Single layers: search by ionisation energy

Target: an ionisation energy of 6.260 eV ± 0.040 eV, among 8 single layers. Each ionisation energy is calculated individually with TPSS in VASP. Before these calculations, all structures had been relaxed with r2SCAN.

Earlier calculations give the following values of band gap for the candidates.

\begin{tabular}{lr}
\hline
candidate & band gap (eV) \\
\hline
AlGa3In4Se2S6 & 2.102 \\
BiSbTe3 & 0.833 \\
Ga3TeSe2 & 1.772 \\
GaSe & 2.080 \\
GaTe & 1.617 \\
Al2In2SeS3 & 2.305 \\
BiSbSe3 & 0.695 \\
BiSbS3 & 0.928 \\
\hline
\end{tabular}

Among single layers, a larger band gap has mostly gone with a higher ionisation energy in earlier results. The search uses this to pick candidates.

1. First, AlGa3In4Se2S6 is calculated, giving an ionisation energy of 6.191 eV.
2. The value falls short. Al2In2SeS3, with a larger band gap of 2.305 eV, is tried next and gives 6.269 eV.

It is the crystal that was looked for, found after two runs.